The goal is to find, among 13 films with (11-20) faces, a crystal with an ionisation energy of 5.52 eV. A deviation of 0.05 eV is accepted. The ionisation energy of each candidate is computed separately with PBE in VASP. The table below gives the band gap of each candidate, taken from earlier calculations.

```
candidate            crystal structure                     film  band gap (eV)
MgCdSeS(11-20)                    P3m1                    6.3 Å            2.3
MgHgTeSe(11-20)                    R3m                   11.2 Å            1.1
Al2In3Sb3As2(11-20)                R3m                    6.7 Å            0.4
AlIn4P5(11-20)                     R3m                    8.3 Å            1.4
MgCdTe2(11-20)                     R3m                    9.3 Å            1.9
LiGaSe2(11-20)                       –   8 Å, Se at the surface            1.3
CaCd2As2(11-20)                  P-3m1                    6.7 Å            0.2
SrMg2Bi2(11-20)                  P-3m1                    4.8 Å            1.3
InBPN(11-20)                       R3m                   10.2 Å            0.3
GaIn4Sb3As2(11-20)                 R3m                    9.0 Å            0.7
Zn5Te2Se2S(11-20)                  R3m                    6.2 Å            1.8
Al6GaIn2N9(11-20)                    –  10 Å, Ga at the surface            1.4
BiSb(11-20)                        R3m                    6.7 Å            0.3
```

For films with (11-20) faces, earlier results link the band gap and the ionisation energy. Where the band gap is larger, the ionisation energy is mostly higher. This guides the selection.

Candidate one is MgCdTe2(11-20). Its calculated ionisation energy is 5.59 eV. The value is above the target. The next candidate needs a smaller band gap. Zn5Te2Se2S(11-20) has 1.8 eV and gives 5.54 eV. This is the crystal that was looked for. No further candidates need to be checked.